Which of these 12 crystals of space group P2/m that contain nitrogen comes to a density of states near the Fermi level of 0.52 states/eV per atom, within 0.01 states/eV per atom? Each is calculated in turn with PBEsol using VASP. Known from earlier work, the mean nearest-neighbour distance of each candidate is shown below.

| candidate | mean nearest-neighbour distance (Å) |
|---|---|
| HfTaNb2N4 | 2.1896 |
| SrCu2N2 | 2.0300 |
| HfTa2NbN4 | 2.1903 |
| HfTiV2N4 | 2.0877 |
| NbMo3N4 | 2.1651 |
| Zr2TiMoN4 | 2.1691 |
| HfTiTa2N4 | 2.1712 |
| HfTiNb2N4 | 2.1605 |
| ZrWMo2N4 | 2.1690 |
| WMo3N4 | 2.1585 |
| ZrTiCr2N4 | 2.0824 |
| HfNb2MoN4 | 2.2042 |

Among crystals of space group P2/m that contain nitrogen, a larger mean nearest-neighbour distance has mostly gone with a lower density of states near the Fermi level in earlier results, and the search uses this.

First comes SrCu2N2, whose density of states near the Fermi level is 0.70 states/eV per atom. Since the value exceeds the target, HfTiV2N4 follows, with a larger mean nearest-neighbour distance of 2.0877 Å. It yields 0.51 states/eV per atom. This crystal is therefore the one sought, and the search ends after two runs.